# Which of the crystals that contain barium had the wanted maximum zone-centre phonon frequency without LO shift

The goal was to find, among 13 crystals that contain barium, a crystal with a maximum zone-centre phonon frequency without LO shift of 711.38 cm⁻¹, give or take 20.00 cm⁻¹. Candidates were calculated one by one with PBE in CP2K 2026.2.

Below are the candidates together with their bulk modulus, as found in earlier calculations.

| candidate | bulk modulus (GPa) |
|---|---|
| BaAl2 (P4/nmm) | 24.72 |
| Ba3Sc2S6 (I4/mmm) | 47.80 |
| BaCa2Ti3O9 (Cmmm) | 169.16 |
| BaPbO2 (P4/mmm) | 75.92 |
| BaMoO3 (cubic perovskite) | 175.23 |
| BaCa2AsP (P4mm) | 27.67 |
| BaSrF4 (R-3m) | 57.23 |
| BaSrSO (R3m) | 53.46 |
| BaCaO2 (P-6m2) | 77.80 |
| BaSrZn2Ge2 (P-6m2) | 40.38 |
| BaTiS3 (R3m) | 54.71 |
| Ba2HfPbO6 (Fm-3m) | 124.60 |
| Ba2HfTiS6 (Fm-3m) | 75.47 |

The choice of candidates drew on a pattern seen earlier in crystals that contain barium: where the bulk modulus was higher, the maximum zone-centre phonon frequency without LO shift was mostly higher as well. BaCaO2 was calculated first. Its maximum zone-centre phonon frequency without LO shift came to 454.71 cm⁻¹. That was too low, so the next candidate had a higher bulk modulus: Ba2HfPbO6, with 124.60 GPa. It gave 709.51 cm⁻¹. With that result, the search had found its crystal after two runs.